### TiMoH (Cm): setting the mean nearest-neighbour distance by strain along [001] under uniaxial stress

The goal is the strain along [001] under uniaxial stress at which TiMoH (Cm) has a mean nearest-neighbour distance of 1.8427 Å, to within 0.0010 Å. Runs use PBEsol in VASP. Only the settings -3, -2, -1 and 0 % are available for runs.

The first run, at 0 %, gives 1.8550 Å.

Stretching a crystal usually moves its atoms apart. With the value so far too high, the search continues at −2 %, which yields 1.8429 Å.

This meets the target of 1.8427 Å within tolerance, and the search ends after two runs in total.